This search looks for the strain along [100] under uniaxial stress at which the uniaxial stress of Si4Ge3C (Amm2) comes to −1.79 GPa, within 0.40 GPa. Each run uses PBEsol in GPAW. Only the values -3, -1.5, +1.5 and +3 % can be sampled in the calculations.

At +3 %, the first run gives 3.36 GPa.

The value so far is too high. We know that more stretching needs more tensile stress. The next run therefore used +1.5 %. It gave 1.61 GPa.

A straight line through the last two runs reaches the target at about −1.4 %. The nearest available setting is −1.5 %, which gives −1.88 GPa.

The result is within the tolerance, so the search stops. In total we made three runs.

The table below lists all runs in the order in which they were made.

```
strain (%)  uniaxial stress (GPa)
3                            3.36
1.5                          1.61
−1.5                        −1.88
```